The aim here is to find the share of Ti replaced by Ta at which TiSi (Pnma) attains a lattice parameter b of 3.650 Å, to within 0.001 Å. The lattice parameter b is computed with PBE in the unnamed code. It should be kept in mind that the calculations were restricted to 0, 6.25, 12.5 and 25 %.

At 12.5 %, the initial run returns 3.660 Å. As the result is too high and the direction of change is not yet known, a second calculation at 6.25 % follows, giving 3.654 Å.

The last two runs, joined by a straight line, point to roughly 2.1 %. At 0 %, the closest setting available, the value is 3.650 Å. The value falls within the tolerance, and the search stops here, having used three runs.

For reference, all of these runs are collected in the following table in the order they were made.

```
share replaced (%)  b (Å)
12.5                3.660
6.25                3.654
0                   3.650
```